For GaAs (wurtzite), we look for the biaxial strain in the (0001) plane that gives a maximum zone-centre phonon frequency without LO shift of 277.4 cm⁻¹, to within 0.8 cm⁻¹. Each run is a PBEsol calculation in GPAW. We can carry out runs at -1.5, -0.75, 0, +0.75 and +1.5 % and at no other settings.

At 0 %, the starting point, the result is 268.4 cm⁻¹.

This is too low, and a single run does not tell us which way to go. A second run at -1.5 % gives 277.6 cm⁻¹.

This result lies within the tolerance, which completes the search.